Finding the pressure that gives HgSe (zinc blende) a target elastic constant C11

At which pressure does the elastic constant C11 of HgSe (zinc blende) reach 64.66 GPa, within 2.00 GPa? This is answered here by calculations with PBEsol in VASP 6.6.1. For reference, the available settings are 0, 2, 4, 6 and 8 GPa, and no others.

We begin at 0 GPa, which gives 61.55 GPa.

Since the first run already used the outermost setting and fell short, only one side of the range is left to try. With 2 GPa, the value comes out at 69.93 GPa.

Neither 0 GPa nor 2 GPa gives a result within the tolerance, although the target of 64.66 GPa lies between them and they are neighbours. The closer of the two is 0 GPa, at 61.55 GPa. Linear interpolation puts the target at about 0.7 GPa.